Which of 9 films that contain silicon has a work function of 4.65 eV, within 0.04 eV? The work function is calculated with PBE in SIESTA, one candidate at a time. Values of the mean nearest-neighbour distance from earlier calculations are given below for all candidates.

<table>
<tr><th>candidate</th><th>crystal structure</th><th>film</th><th>mean nearest-neighbour distance (Å)</th></tr>
<tr><td>Hf2FeCoSi2(110)</td><td>–</td><td>8 Å, Fe at the surface</td><td>2.40</td></tr>
<tr><td>LaTiSi2(100)</td><td>Pmn2_1</td><td>9.3 Å</td><td>2.62</td></tr>
<tr><td>TiSi(001)</td><td>Pnma</td><td>5.0 Å</td><td>2.49</td></tr>
<tr><td>Ni2SiGe(110)</td><td>Pmm2</td><td>4.6 Å</td><td>2.36</td></tr>
<tr><td>Ni2Pd2Si3Ge(010)</td><td>–</td><td>11 Å, Ge at the surface</td><td>2.38</td></tr>
<tr><td>HgRu2Si(110)</td><td>P4/mmm</td><td>6.2 Å</td><td>2.57</td></tr>
<tr><td>CaAlSi(11-20)</td><td>P-6m2</td><td>4.2 Å</td><td>2.67</td></tr>
<tr><td>NiSi(010)</td><td>Pnma</td><td>8.4 Å</td><td>2.28</td></tr>
<tr><td>HfCo2Si2(100)</td><td>I4/mmm</td><td>5.5 Å</td><td>2.34</td></tr>
</table>

In earlier results for films that contain silicon, the mean nearest-neighbour distance and the work function mostly move in opposite directions: a larger mean nearest-neighbour distance comes with a smaller work function. The search uses this.

The search starts with LaTiSi2(100), which gives 2.88 eV. The result falls short of the target. The next candidate should have a smaller mean nearest-neighbour distance, and NiSi(010), at 2.28 Å, is chosen. It yields 4.63 eV. This crystal is the one sought, and the search ends.